### Dependence of the volume per atom of FeC2S2N2 (P-1) on the biaxial strain in the (001) plane

Which biaxial strain in the (001) plane brings the volume per atom of FeC2S2N2 (P-1) to 15.95 Å³, within 0.03 Å³, was established by successive rVV10 calculations with the unnamed plane-wave code. Only the settings -1.6, -0.8, 0, +0.8 and +1.6 % can be examined, as the runs are restricted to these values.

The first calculation, at 0 %, gives 15.62 Å³. Because stretching a crystal usually gives it more volume, a result that is too low points to the side of the range where +0.8 % lies, and the run at that setting gave 15.78 Å³. From the last two runs, a linear estimate puts the target at roughly +1.65 %. The closest setting that can be used is +1.6 %, where the value is 15.97 Å³. This is close enough to the target of 15.95 Å³, and the search ended after three runs.